This part looks for the share of P replaced by As that gives In2SbP (P3m1) a density of 5.320 g/cm³, within 0.020 g/cm³. All runs use PET-OMAD-S in UPET 0.3.1. We can only run the calculation at 0, 33.3, 66.7 and 100 %.

We start at 66.7 %, which gives 5.545 g/cm³. We are above the target but do not yet know which way to go, so we also run at 33.3 %. That gives 5.442 g/cm³. The last step went the right way but not far enough, so we go further, to 0 %. That gives 5.333 g/cm³. This is close enough to the target of 5.320 g/cm³, and the search ends after three runs.